## Search over biaxial strain in the (001) plane for a given volume per atom in Y3Si6N11 (P4bm)

MACE-MPA-0 calculations in MACE are used to find at which biaxial strain in the (001) plane the volume per atom of Y3Si6N11 (P4bm) equals 12.13 Å³, within 0.02 Å³. Calculations can be carried out only at the following settings: -1, -0.5, 0, +0.5 and +1 %.

The search starts at 0 %, which gives 12.07 Å³. Because stretching a crystal usually gives it more volume, a value that is too low indicates which side to search next. The choice is +0.5 %, giving 12.17 Å³. Results for the neighbouring settings 0 % and +0.5 % lie on either side of the target of 12.13 Å³, and both miss the tolerance. Closest is +0.5 %, which gives 12.17 Å³. A linear estimate between the two puts the target at about +0.30 %.